Among 11 crystals of four elements, a crystal with a formation energy of -0.4905 eV/atom (tolerance 0.1000 eV/atom) is sought. Candidates are calculated one after the other with vdW-DF-cx using SIESTA 5.4.2. Values of the mean nearest-neighbour distance are available for all candidates from earlier calculations. They are set out in the following table.

```
candidate           mean nearest-neighbour distance (Å)
Ba2TiPbO6 (P4/mmm)                                2.189
CoNiPdPt (Pmmm)                                   2.609
HfPd4Te5Se5 (P3m1)                                2.668
YSc2AlN4 (P2/m)                                   2.223
BaHgAsF (P4/nmm)                                  2.728
Nb2CoNiSi2 (R-3m)                                 2.396
CdSnTeSe (P4/mmm)                                 2.986
Li2SnPbS5 (P3m1)                                  2.610
TiTaPb2O6 (P4/mmm)                                2.144
Ti3Al2W3C4 (P3m1)                                 2.227
In6Bi2Sb3P (Cm)                                   2.774
```

Earlier results for crystals of four elements show that a larger mean nearest-neighbour distance mostly goes with a higher formation energy. This is used to guide the choice of candidates.

The first candidate is CoNiPdPt, and its formation energy comes out as 0.0089 eV/atom. Since the result is too high, a smaller mean nearest-neighbour distance is required. The candidate Nb2CoNiSi2 (2.396 Å) gives -0.1488 eV/atom. The value exceeds the target. Next, Ti3Al2W3C4 is chosen for its smaller mean nearest-neighbour distance (2.227 Å), and -0.5936 eV/atom is obtained. On the basis of the results obtained and the rule by which the search was guided, the wanted crystal is expected to have a mean nearest-neighbour distance between 2.227 Å and 2.396 Å. No untried candidate falls within this range, and the search is therefore closed without a match. The closest result, -0.5936 eV/atom, was obtained for Ti3Al2W3C4.